At which biaxial strain in the (001) plane does the density of GaAlN2 (P-4m2) come to 4.63 g/cm³, within 0.01 g/cm³? We answer this with PBE calculations in VASP. Calculations are available only at -2, -1, 0, +1 and +2 %.

At -2 %, the first calculation yields 4.72 g/cm³. The value so far is too high. Since stretching a crystal usually lowers its density, the next run used -1 %, which gave 4.67 g/cm³. Drawing a straight line through the last two results gives about -0.2 % for the target. At 0 %, the nearest setting available, the result is 4.62 g/cm³. With this, the search for 4.63 g/cm³ is complete after three runs.

The runs described above are listed below in the order in which they were made.

| strain (%) | density (g/cm³) |
|---|---|
| -2 | 4.72 |
| -1 | 4.67 |
| 0 | 4.62 |